Which strain along [001] under uniaxial stress gives Hf2TiNbO8 (Cm) a uniaxial stress of -4.91 GPa, within 0.50 GPa? This is found by calculation, with SevenNet-l3i5 in SevenNet. The choice is restricted to -2.4, -1.2, +1.2 and +2.4 %.

A first run is made at +2.4 %. It gives 4.59 GPa. -1.2 % is tried next because the value so far is too high and more stretching needs more tensile stress. The result is -2.37 GPa.

Drawing a straight line through the last two results puts the target near -2.5 %. At -2.4 %, the nearest available, the value is -4.80 GPa. This is close enough, and the search ends.